Sought: the biaxial strain in the (001) plane at which the in-plane stress of Ag3As (Pmm2) reaches 1.390 GPa, within 0.200 GPa. This is answered by calculations with r2SCAN in VASP. Runs can be performed at the following settings only: -2, -1, +1 and +2 %.

First, +1 % is tried, giving 0.887 GPa.

The value so far is too low. Since more stretching needs more tensile stress, +2 % was run next. It gave 1.735 GPa.

+1 % and +2 % are neighbouring settings. The target of 1.390 GPa lies between their results, but neither is within the tolerance. The closest is +2 %, with 1.735 GPa. Linear interpolation between the two results puts the target at about +1.6 %.